Here the task was to find, among 10 crystals of space group Amm2, a crystal with a density of 4.01 g/cm³ (tolerance 0.40 g/cm³). We worked through them one by one with PET-OMat-S calculations in UPET.

What we knew going in was the mean atomic mass of each candidate, shown below.

```
candidate   mean atomic mass (u)
Si5GeSn2                    56.3
ZrTa5NiGe2                 133.3
AlGa3AsP3                   50.5
In3BBiAs3                   98.6
GaIn3AsN3                   66.4
TaNbMoP3                    77.1
Ni2Pt4Si3                  109.1
Ta2WMoN4                    87.2
TiAl2CoPt2                  91.8
Gd2SiGe                    103.8
```

For crystals of space group Amm2, earlier results suggested that when the mean atomic mass was higher, the density was mostly higher too. That steered the choice.

The first candidate was TaNbMoP3, and its density came out as 8.25 g/cm³. To bring the value down, the next pick had a lower mean atomic mass. It was AlGa3AsP3, whose mean atomic mass was 50.5 u, and the result was 3.89 g/cm³. We stopped at AlGa3AsP3, with 3.89 g/cm³, close enough to 4.01 g/cm³ and reached after two runs.